Which of the films that contain zinc has the wanted surface energy

Which of 16 films that contain zinc has a surface energy of 1.103 J/m², within 0.050 J/m²? The surface energy is calculated with r2SCAN in VASP, one candidate at a time. From earlier calculations, the mean nearest-neighbour distance is known for every candidate:

```
candidate          crystal structure    film  mean nearest-neighbour distance (Å)
ZnCdSeS(010)                  Pmc2_1   7.0 Å                                 2.40
Mg5ZnO6(100)                    C2/m   6.3 Å                                 2.09
Zn2CdSeS2(11-20)                P3m1   5.9 Å                                 2.35
ZnCdTe2(100)                  Pmn2_1   4.5 Å                                 2.62
MgZnSeS(11-20)                   R3m   8.1 Å                                 2.36
ZnCd4Te4Se(11-20)                R3m   4.5 Å                                 2.66
MgZn2(001)                      C2/c  12.1 Å                                 2.73
CdZnS2(110)                    I-42d   6.0 Å                                 2.33
Na4ZnCdS4(001)                  I222  10.9 Å                                 2.56
ZnSiN2(11-20)                   P3m1   9.1 Å                                 1.76
ZnSnAs2(110)                   I-42d   4.1 Å                                 2.47
MgZnCdO3(100)                 P2_1/m  16.4 Å                                 2.10
MgZnO2(11-20)                   P3m1   4.9 Å                                 1.91
Zn2CdS3(100)                  Cmc2_1  17.8 Å                                 2.34
MgZn2Se3(010)                   Imm2  18.3 Å                                 2.45
ZnGa2S4(101)                   I-42m  18.6 Å                                 2.26
```

In earlier results for films that contain zinc, crystals with a larger mean nearest-neighbour distance mostly show a lower surface energy, and the candidates are chosen accordingly.

First, MgZnO2(11-20) is calculated, giving 1.393 J/m². Since the result is too high, Mg5ZnO6(100) is chosen for its larger mean nearest-neighbour distance (2.09 Å). It gives 1.084 J/m². This is within the tolerance of the target, so this crystal is the one sought.